Picking one of the crystals that contain germanium by its maximum atomic spin moment

To find which of 10 crystals that contain germanium had a maximum atomic spin moment of 1.861 μB (tolerance 0.070 μB), I calculated the maximum atomic spin moment candidate by candidate using VASP with PBEsol. Values of mean nearest-neighbour distance for all candidates were available from earlier calculations, as follows:

\begin{tabular}{lrr}
\hline
candidate & structure & mean nearest-neighbour distance (Å) \\
\hline
Nb3Co3SiGe2 & P-62m & 2.440 \\
Al2Co9Ge & P-3m1 & 2.481 \\
TiCo6Si3Ge3 & P6mm & 2.357 \\
LaCoCuGe2 & I-4m2 & 2.554 \\
Ti2V3Ge3 & P6\_3/mcm & 2.490 \\
CoMoGe & P-62m & 2.408 \\
FeGePb & Ima2 & 2.634 \\
MnAg2GeTe4 & I-42m & 2.803 \\
FeNiGe & P6\_3/mmc & 2.378 \\
ZnCuGe2O6 & R3 & 1.905 \\
\hline
\end{tabular}

Earlier results for crystals that contain germanium showed that those with a larger mean nearest-neighbour distance mostly had a larger maximum atomic spin moment, so I used that to guide the choice.

I started with ZnCuGe2O6, which gave 0.622 μB. That was too low, so I took a crystal with a larger mean nearest-neighbour distance next: TiCo6Si3Ge3, with a mean nearest-neighbour distance of 2.357 Å. It gave 0.153 μB. The step to TiCo6Si3Ge3 led away from the target, against expectation, so the mean nearest-neighbour distance did not tell the whole story. The search continued. Since the value was too low, I went for FeGePb, with a larger mean nearest-neighbour distance of 2.634 Å. It came out at 1.814 μB. Since that was close enough to 1.861 μB, this crystal was the one sought.